**SiGe3O8 (P2): the strain along [100] under uniaxial stress for a given band gap**

The question is which strain along [100] under uniaxial stress brings the band gap of SiGe3O8 (P2) to 2.12 eV within 0.01 eV. It is answered by runs with PBE in VASP 6.6.1. The available settings are limited to 0, +1.5, +3 and +4.5 %.

The first run is at 0 % and gives 2.16 eV. The first run used a setting at one end of the range. Its value was too high. Only settings on one side remain. The next run uses +3 %. It gives 2.01 eV. A linear estimate from the last two runs puts the target at about +0.8 %. The closest setting on offer is +1.5 %. It gives 2.12 eV. This lies within the tolerance. The search ends after three runs.